**Which of the crystals of space group Cm has the wanted band gap**

Among 13 crystals of space group Cm, we looked for one with a band gap of 2.42 eV, within 0.10 eV. The band gap was calculated with LDA in GPAW, candidate by candidate. Before these calculations, the structures were relaxed with PBE.

We already had the mean atomic mass of all candidates. Here it is.

| candidate | mean atomic mass (u) |
|---|---|
| Sc2TaNbO8 | 41 |
| Al5InSb6 | 82 |
| ZnBe3TeSe2S | 51 |
| MgCd2O3 | 50 |
| Ge2SnS3 | 60 |
| ScGa3O6 | 35 |
| MgPb4Se2S3 | 111 |
| Ta3Se2S2 | 109 |
| AlGa5AsN5 | 43 |
| Al5GaSbP5 | 40 |
| ZrHfTa2Nb2N6 | 75 |
| Al2GaN3 | 28 |
| AlIn5P2N4 | 60 |

Among crystals of space group Cm, a higher mean atomic mass had mostly gone with a smaller band gap in earlier results. We used this to choose. The search began with MgCd2O3, which gave 0.48 eV. Below the target. A crystal with a lower mean atomic mass was needed. We took ScGa3O6 (35 u), which gave 2.45 eV. This crystal met the target of 2.42 eV. The search ended.